This search goes through 11 crystals that contain antimony one at a time, calculating the elastic constant C11 with PET-OMat-S+D3(BJ) in UPET, until one reaches 71 GPa within 2 GPa. Values of volume per atom already calculated for the candidates:

```
candidate           volume per atom (Å³)
B2SbAs (P3m1)                      15.77
AlIn4Sb3As2 (R3m)                  31.23
Ga4InSbAs4 (R3m)                   25.24
Ga2SbAs (P3m1)                     25.88
GaInSb2 (P3m1)                     31.96
Al2GaSbP2 (I-4m2)                  22.93
Al2SbAs (P3m1)                     25.87
BiSb3Se6 (R3m)                     26.90
GaIn2Sb3 (P3m1)                    32.98
BiSbSeS2 (R3m)                     25.56
Ga2In3Sb2As3 (R3m)                 28.73
```

For crystals that contain antimony, earlier data show a lower elastic constant C11 mostly accompanying a larger volume per atom. That trend informs which candidate comes next.

First up is BiSb3Se6, which gives 80 GPa. As the result is above the target, the next candidate should have a larger volume per atom. Ga2In3Sb2As3, at 28.73 Å³, comes out at 85 GPa. The rule of thumb fails for Ga2In3Sb2As3, whose result is further off than before. So more than volume per atom is at work here. Carrying on. As the result is above the target, the next candidate should have a larger volume per atom. AlIn4Sb3As2, at 31.23 Å³, comes out at 81 GPa. Since that is too high, GaInSb2 is run next for its larger volume per atom (31.96 Å³). It gives 71 GPa. This crystal is the one sought, and the search ends.